The question addressed was which of 9 crystals that contain germanium would have a band gap of 3.51 eV with a tolerance of 0.10 eV. Calculations with HSE06@PBE in GPAW were performed on one candidate at a time. The crystal structures had been relaxed beforehand with PBE. The table below gives the known mean atomic mass of each candidate.

\begin{tabular}{lr}
\hline
candidate & mean atomic mass (u) \\
\hline
Ge3SnO8 (C2/m) & 38.72 \\
Mg4SiGe2SnN8 (P1) & 31.33 \\
SiGe3O8 (P2/m) & 31.16 \\
Zr3GeO8 (I-42m) & 39.52 \\
GeO2 (R32) & 34.88 \\
CsGeI2Br (C2) & 107.85 \\
SiGeO4 (Fmmm) & 27.45 \\
HfGeO4 (Pmn2\_1) & 52.52 \\
HfSiGeSn3N8 (Pm) & 53.39 \\
\hline
\end{tabular}

The choice of candidates was guided by earlier results for crystals that contain germanium, in which the band gap was mostly smaller where the mean atomic mass was higher.

The first calculation, for Zr3GeO8, yielded 6.02 eV. The value lay above the target, so the search moved to a higher mean atomic mass. For CsGeI2Br, with 107.85 u, the calculation gave 2.12 eV. To raise the result, a candidate with a lower mean atomic mass was selected, namely HfSiGeSn3N8 (53.39 u). It gave 2.09 eV. The result for HfSiGeSn3N8 moved away from the target, contrary to the rule of thumb, which showed that the mean atomic mass was not the only factor. Being too low, the result led to the choice of HfGeO4, a crystal with a lower mean atomic mass of 52.52 u, which yielded 3.55 eV. With this result the search was complete, as the crystal met the target.